# Finding the biaxial strain in the (0001) plane that gives CuPtSn2 (P-3m1) the wanted volume per atom

The question is simple to state: what biaxial strain in the (0001) plane gives CuPtSn2 (P-3m1) a volume per atom of 19.55 Å³, to within 0.04 Å³? Calculations with PET-OMAD-S in UPET provide the answer. I can only run the calculation at the following settings: -1.6, -0.8, 0, +0.8 and +1.6 %.

I start with a run at 0 % and obtain 19.24 Å³. My result is too low at this point. Since stretching a crystal usually gives it more volume, the next setting should be +1.6 %. It gives 19.63 Å³.

I now know the target lies between the results at 0 % and +1.6 %. Trying +0.8 %, between those two, I get 19.43 Å³. I have to stop here without a setting that works. The target, 19.55 Å³, falls between the results for +0.8 % and +1.6 %, and these are adjacent settings. The nearer result belongs to +1.6 % (19.63 Å³). Linear interpolation gives about +1.28 % for the target.